## MgFeO2 (R-3m): setting the strain normal to the plane by way of the biaxial strain in the (0001) plane

The question here is at which biaxial strain in the (0001) plane the strain normal to the plane of MgFeO2 (R-3m) reaches -0.94 %, within 0.10 %, and we answer it with PBEsol calculations in GPAW 26.7.0. Now, runs can be done at -1.6, -0.8, +0.8 and +1.6 %, but not at any other setting.

First we try +1.6 %. That gives -1.27 %. The value so far is too low, and since a crystal that is stretched in a plane usually gets thinner across it, the next setting to try is +0.8 %, which gives -0.63 %. No available setting reaches the target. Between +0.8 % and +1.6 %, which are neighbours, the results straddle -0.94 % without either landing within the tolerance. The closer result belongs to +0.8 %, at -0.63 %, and if we draw a straight line between the two points, the target falls at about +1.19 %.